How to set the strain along [001] under uniaxial stress so that Cu2ZnSnSe4 (I-4) reaches a chosen volume per atom

To find the strain along [001] under uniaxial stress that brings the volume per atom of Cu2ZnSnSe4 (I-4) to 23.97 Å³ (within 0.01 Å³), I ran a series of PBE calculations with GPAW. Only the following settings are available for the runs: -2.25, -1.5, -0.75 and 0 %.

The run at -0.75 % is the starting point, and it yields 23.93 Å³. At this point the result is too low. The physics helps here: stretching a crystal usually gives it more volume. So 0 % is the sensible next step, and it returns 23.97 Å³. The result is within the tolerance around the target, which ends the search after two runs.